### Adjusting the biaxial strain in the (111) plane to reach a wanted volume per atom in Ir (fcc)

Our target is a volume per atom of 14.65 Å³ for Ir (fcc), with a tolerance of 0.02 Å³. The quantity to vary is the biaxial strain in the (111) plane. Calculations are done with PBE in Quantum ESPRESSO. The calculations are limited to the settings -0.75, 0, +0.75 and +1.5 %.

The first run is at -0.75 %. It gives 14.34 Å³.

Physics helps here: stretching a crystal usually gives it more volume. The current value is too low. So we move to +0.75 %. Its result is 14.66 Å³.

At +0.75 % we obtain 14.66 Å³. This lies within the tolerance, so the answer is +0.75 %. The search used two runs.

For exactly 14.65 Å³, interpolation between the runs suggests about +0.703 %.